Find the pressure for which the density of SiCO4 (C222_1) equals 3.121 g/cm³, within 0.030 g/cm³. The calculations use PBE and run in GPAW 26.7.0. A calculation is possible at 0, 5, 10 and 15 GPa, but at no other setting.

We start at 0 GPa. The result is 2.726 g/cm³. We have a value that is too low. It is known that pressure raises the density. This points to 5 GPa as the next setting. That run gives 2.947 g/cm³. The last two runs define a straight line. On it, the target lies at roughly 8.9 GPa. The closest setting we can use is 10 GPa, which gives 3.124 g/cm³. This meets the target of 3.121 g/cm³ within the tolerance. The search took three runs.